The pressure at which GaB3As2N2 (Pmm2) reaches a target mean nearest-neighbour distance

The question is which pressure gives GaB3As2N2 (Pmm2) a mean nearest-neighbour distance of 1.6303 Å, within 0.0007 Å. It is answered by calculations with rVV10, carried out in the unnamed plane-wave code. Calculations are available only at the following settings: 0, 2, 4 and 6 GPa.

The first run, at 0 GPa, gives 1.6444 Å. Because pressure usually brings the atoms closer together, a value that is too high points the search towards 2 GPa, where the result is 1.6389 Å.

The last two runs, joined by a straight line, point to about 5.1 GPa. The nearest setting that can be used is 6 GPa, giving 1.6300 Å. As this falls within the tolerance, the search is complete.